PET-OMat-S calculations in UPET are used to find the biaxial strain in the (0001) plane that gives GdYP2 (R-3m) an in-plane stress of 3.2 GPa. A result within 0.3 GPa counts as a match. The settings that can be computed are -2.4, -1.2, +1.2 and +2.4 %.

The first run, at +1.2 %, gives 1.7 GPa.

The value so far is too low. It is known that more stretching needs more tensile stress. The next setting is therefore +2.4 %. It gives 3.2 GPa. The result meets the target within the tolerance. No further runs are needed.